My question here is simple: what pressure brings the mean nearest-neighbour distance of TiSnC2 (R-3m) to 2.2630 Å, give or take 0.0010 Å? To find out, I ran PBE calculations in SIESTA. I could only run the calculations at 0, 1.5, 3 and 6 GPa, so the answer has to come from those settings.

I began with 0 GPa, which gives 2.2668 Å. So far the value was too high. It is well established that pressure usually brings the atoms closer together, so the next setting to try was 3 GPa, and it gave 2.2553 Å. A straight line through the last two runs reaches the target at about 1.0 GPa. The nearest setting available is 1.5 GPa, and it gives 2.2609 Å. Neither 0 GPa nor 1.5 GPa comes close enough, even though these neighbouring settings bracket the target of 2.2630 Å. Of the two, 1.5 GPa gets nearer, with 2.2609 Å. Drawing a straight line between their results, I estimate the target would be reached at about 1.0 GPa.

The table below lists every run I have just described, in the order in which I carried them out.

```
pressure (GPa)	mean nearest-neighbour distance (Å)
0	2.2668
3	2.2553
1.5	2.2609
```